For In3As2P (P3m1), the density should reach 5.146 g/cm³, within 0.006 g/cm³. The strain along [0001] under uniaxial stress needed is found with PBE in VASP. Calculations are available only at -2, -1, 0, +1 and +2 %.

The first result, at +1 %, is 5.062 g/cm³. -1 % comes next and gives 5.119 g/cm³. It was chosen because the value so far is too low and stretching a crystal usually lowers its density. By a straight line through the last two points the target lies at about -1.9 %. The run at -2 %, nearest to it, gives 5.144 g/cm³. The search therefore ends, since the result is within the tolerance.

The complete set of runs, in chronological order, is given in the table.

```
strain (%)  density (g/cm³)
1                     5.062
-1                    5.119
-2                    5.144
```